We seek the pressure at which AlBiO3 (cubic perovskite) has a density of 9.17 g/cm³, within 0.04 g/cm³. The answer comes from PET-OMat-S+D3(BJ) calculations in UPET. We can compute results at 0, 2.5, 5 and 10 GPa, and at no other setting.

We start at 0 GPa. The result is 8.86 g/cm³. A value that is too low calls for a change of setting. Since pressure raises the density, the change went toward 2.5 GPa. This gave 8.97 g/cm³. The last two runs suggest, on a straight line, about 7.0 GPa. So the next run is at 5 GPa, the nearest setting. It gives 9.08 g/cm³. The direction was right, the step too short. A run at 10 GPa goes further and gives 9.28 g/cm³. The search ends without a match. The settings 5 GPa and 10 GPa are neighbours, and the target of 9.17 g/cm³ lies between their results. Neither result is within the tolerance. The closest is 5 GPa, with 9.08 g/cm³. A straight line between the two results reaches the target at about 7.3 GPa.